# A search among crystals that contain molybdenum for a chosen band gap

The task here is to find, among 13 crystals that contain molybdenum, a crystal whose band gap is 0.790 eV within 0.030 eV. Each candidate is calculated in turn with optB88-vdW in CP2K. The crystal structures used here had been relaxed beforehand with r2SCAN+D3(BJ).

The mean atomic mass of each candidate is already known and is listed in the table below.

| candidate | structure | mean atomic mass (u) |
|---|---|---|
| TiMoS4 | R3m | 45 |
| Nb2WMoS8 | Pmm2 | 60 |
| W2Mo2TeSe4S3 | Pm | 92 |
| ReMo3S8 | Imm2 | 61 |
| WMoTeSe2S | Pm | 100 |
| W2Mo2Se5S3 | Cm | 88 |
| W2MoSnS8 | P3m1 | 70 |
| WMoTe2Se2 | Pm | 115 |
| W2Mo2Te3Se4S | Pm | 108 |
| W3MoTe2S6 | Pm | 91 |
| W3MoTe2Se6 | Pmm2 | 115 |
| W2MoS6 | Cm | 73 |
| ReWMo2S8 | Cm | 68 |

For crystals that contain molybdenum, earlier results indicate that the band gap is mostly larger where the mean atomic mass is higher. The choice of candidates follows this trend.

For W2MoSnS8, the first candidate, the calculation yields 0.000 eV. Since the value is too low, we choose WMoTe2Se2, which has a higher mean atomic mass of 115 u. The calculation yields 0.780 eV. The result agrees with the target within the tolerance, so the search ends with this crystal.